This search varies the strain along [11-20] under uniaxial stress for CdBr2 (R-3m). The target band gap is 3.761 eV, within 0.006 eV. Each run is a calculation with HSE06@PBE in GPAW 26.7.0. Before these calculations, the structures had been relaxed with PBE+D3(BJ). The available settings are 0, +1.5, +3 and +4.5 %. No other setting can be run.

At 0 %, the first run gives 3.796 eV. The value from the first run is too high. That run used an extreme setting, so only one direction is left. We take +1.5 % next. The result is 3.758 eV. This is close enough. The search stops.